### Screening crystals that contain selenium for a target elastic constant C44

This memo tracks a search over 9 crystals that contain selenium. Target elastic constant C44: 6.7 GPa, within 0.3 GPa. Runs use PET-OMat-S in UPET, one crystal at a time. The table lists the volume per atom for each candidate, from earlier calculations.

| candidate | volume per atom (Å³) |
|---|---|
| Rb2HfCdSe4 (P-6m2) | 35.750 |
| Mg2Cd2TeSe3 (R3m) | 30.130 |
| ZnPb2TeSe2 (P-3m1) | 27.757 |
| MnPb2TeSe2 (P3m1) | 28.160 |
| Na8SeS3 (Pm-3m) | 24.391 |
| ZnCuSeS (P3m1) | 20.471 |
| MgCd5SeS5 (P31m) | 26.233 |
| Cd3Hg3Te5Se (P3m1) | 35.553 |
| MnCd4Te4Se (R3m) | 34.132 |

The choice follows a trend seen in earlier results. For crystals that contain selenium, those with a larger volume per atom mostly have a lower elastic constant C44.

1. MnPb2TeSe2 is calculated first and gives 25.9 GPa.
2. Too high. We choose Rb2HfCdSe4, with a larger volume per atom of 35.750 Å³. It gives 6.7 GPa.

This is the crystal in question, and the search is done.